A search was made for the thickness of a film with (11-20) faces that brought the electron affinity of AlBN2 (P3m1) to 2.495 eV, within 0.030 eV, using calculations with PBE+D3(BJ) in CP2K. Before these calculations, the structures were relaxed with PBEsol. Runs were possible only at the following settings: 4.3, 5.7, 7.1 and 8.6 Å.

The search began at 8.6 Å, where the result was 2.431 eV. Because the opening run sat at an extreme of the range and its result fell short of the target, the search continued from the one side left open. Setting 7.1 Å was tried next and yielded 2.510 eV. The value was within the tolerance, so the search concluded after two runs.